Locating a target shear modulus among crystals that contain sulfur

Using PET-OMat-S+D3(BJ) in UPET, candidates from 11 crystals that contain sulfur are calculated one after another to find a shear modulus of 28 GPa, within 1 GPa.

For each candidate, the formation energy is already known from earlier calculations:

```json
[
  {"candidate": "InCuTeS (P1)", "formation energy (eV/atom)": -0.32},
  {"candidate": "ZnCd6S7 (I-4m2)", "formation energy (eV/atom)": -0.70},
  {"candidate": "Zn4Te2SeS (Pm)", "formation energy (eV/atom)": -0.52},
  {"candidate": "Al8Se5S3 (Pm)", "formation energy (eV/atom)": -0.74},
  {"candidate": "Bi6Te3Se4S2 (Cm)", "formation energy (eV/atom)": -0.32},
  {"candidate": "ZnCdAs2S6 (C2)", "formation energy (eV/atom)": -0.30},
  {"candidate": "Hf3SeS5 (Cm)", "formation energy (eV/atom)": -1.64},
  {"candidate": "Cd3HgTe3S (R3m)", "formation energy (eV/atom)": -0.33},
  {"candidate": "Zr2SeS3 (P3m1)", "formation energy (eV/atom)": -1.59},
  {"candidate": "SbAsTe2S (R3m)", "formation energy (eV/atom)": -0.14},
  {"candidate": "Zr2Hf3SeS9 (Cm)", "formation energy (eV/atom)": -1.66}
]
```

Among crystals that contain sulfur, a higher formation energy has mostly gone with a lower shear modulus in earlier results. The choice of candidates follows this trend.

First in line is Hf3SeS5, whose shear modulus is 26 GPa. This is too low, so a crystal with a lower formation energy is next: Zr2Hf3SeS9, with -1.66 eV/atom. It gives 28 GPa. Here the search stops, since this crystal meets the target within the tolerance.